## Setting the lattice parameter c of Al2Ga3InAs6 (P31m) by adjustment of share of As replaced by N

This memo describes a search for the share of As replaced by N at which Al2Ga3InAs6 (P31m) has a lattice parameter c of 6.66 Å, with a tolerance of 0.07 Å. The calculations use PBEsol in the unnamed code. Only the following settings can be evaluated: 0, 33.3, 66.7, 83.3 and 100 %.

An initial run is made at 83.3 % and gives 5.45 Å.

With the value too low and only one run available, the correct direction is unknown. A run at 100 % gives 5.20 Å.

A straight line through the last two runs reaches the target at about 2 %. The nearest available setting is 0 %, which gives 6.66 Å.

The search ends at 0 %, where the value is 6.66 Å, within the tolerance of the target.